Setting the maximum zone-centre phonon frequency without LO shift of WC (WC type) through the pressure

The maximum zone-centre phonon frequency without LO shift of WC (WC type) should reach 642 cm⁻¹, within 1 cm⁻¹. The pressure needed for this is found from PBEsol calculations in GPAW. Calculations are available only at the following settings: 0, 2.5, 5 and 7.5 GPa.

A first run is made at 2.5 GPa. It gives 630 cm⁻¹. Since the value is too low and its trend unknown, a second run is made at 0 GPa. It yields 624 cm⁻¹. The last two runs, joined by a straight line, meet the target at about 7.5 GPa. The run at 7.5 GPa, the nearest available, gives 641 cm⁻¹. With this value inside the tolerance, the search is complete after three runs.